**Adjusting strain along [0001] under uniaxial stress to reach a target volume per atom in Ti2InN (P6_3/mmc)**

A series of LDA calculations in the unnamed code was undertaken to establish the strain along [0001] under uniaxial stress at which the volume per atom of Ti2InN (P6_3/mmc) lies within 0.009 Å³ of 13.706 Å³. The runs are restricted to -1.5, 0, +1.5 and +3 %, and no other settings are available.

The initial run was made at 0 % and produced 13.635 Å³. It is established that stretching a crystal usually gives it more volume. Given that the value so far is too low, the next setting to examine is +3 %, and its result is 13.802 Å³. A linear estimate from the last two results places the target at about +1.3 %. The run was made at +1.5 %, the closest setting available, and yielded 13.708 Å³. The search is therefore complete, having required three runs in total.